The task is to find the biaxial strain in the (001) plane at which ZrTi3Si3Ge (Pm) has a density of 4.937 g/cm³, within 0.010 g/cm³. For this, calculations are made with PET-OMat-S in UPET 0.3.1. Runs are restricted to a fixed set of settings, namely 0, +1.2, +2.4 and +3.6 %.

At 0 %, the first run gives 5.077 g/cm³. So far the result is too high. It is known that stretching a crystal usually lowers its density. Accordingly, +1.2 % is tried next, and 5.010 g/cm³ is obtained.

A linear estimate from the last two runs puts the target at about +2.5 %. Since the nearest setting that can be used is +2.4 %, the next run is made there. It gives 4.941 g/cm³. The result is close enough to the target, 4.937 g/cm³, and no further runs are needed. In total, three runs were made.